Question: which of 10 crystals that contain copper has a mean nearest-neighbour distance of 2.2261 Å, within 0.0200 Å? We calculate the mean nearest-neighbour distance with r2SCAN+D4 in the unnamed plane-wave code, one candidate at a time. Each candidate with its mean atomic mass, which we already have:

<table>
<tr><th>candidate</th><th>structure</th><th>mean atomic mass (u)</th></tr>
<tr><td>Cu8Se3O</td><td>F-43m</td><td>63</td></tr>
<tr><td>InCuSe2</td><td>I-42d</td><td>84</td></tr>
<tr><td>Zn2AlCuTe4</td><td>I-42m</td><td>91</td></tr>
<tr><td>Cu3AsSe3S</td><td>R3m</td><td>67</td></tr>
<tr><td>Cu2S</td><td>P4_32_12</td><td>53</td></tr>
<tr><td>CuSiO3</td><td>Pmn2_1</td><td>28</td></tr>
<tr><td>InCuBr4</td><td>P2/m</td><td>83</td></tr>
<tr><td>CuSi2P3</td><td>Imm2</td><td>35</td></tr>
<tr><td>InCuI4</td><td>P2/m</td><td>114</td></tr>
<tr><td>Cu3AsS4</td><td>P-43m</td><td>49</td></tr>
</table>

The choice is guided by earlier results for crystals that contain copper, in which a higher mean atomic mass mostly meant a larger mean nearest-neighbour distance.

1. First candidate: Cu3AsS4. Its mean nearest-neighbour distance comes out at 2.2630 Å.
2. Too high. So next a crystal with a lower mean atomic mass: CuSi2P3, whose mean atomic mass is 35 u. It gives 2.2273 Å.

That settles it. This crystal is the one looked for.